## Crystals of space group Fd-3m: selection of a candidate by effective electron mass

Among 9 crystals of space group Fd-3m, one with an effective electron mass within 0.02 mₑ of 0.23 mₑ is sought. Calculations are performed with PBEsol in GPAW 26.7.0 for a single candidate at a time. Values of the band gap from earlier calculations are listed below for all candidates.

| candidate | band gap (eV) |
|---|---|
| Si3N4 | 3.3 |
| Nb2Cd2O7 | 2.0 |
| V2Cd2O7 | 1.4 |
| Ca2Ta2O7 | 2.4 |
| MgZnSe2 | 0.3 |
| Lu2Ti2O7 | 2.5 |
| LiSbTe2 | 0.9 |
| Ta2Cd2O7 | 2.0 |
| La2Sn2O7 | 2.8 |

The choice of candidates is guided by earlier results for crystals of space group Fd-3m, in which a larger band gap mostly accompanies a larger effective electron mass.

The first calculation, for V2Cd2O7, gives 0.72 mₑ.

As the result exceeds the target, the next candidate should have a smaller band gap. MgZnSe2, at 0.3 eV, is chosen and yields 0.22 mₑ.

The search among the crystals is therefore complete, with this crystal meeting the target of 0.23 mₑ.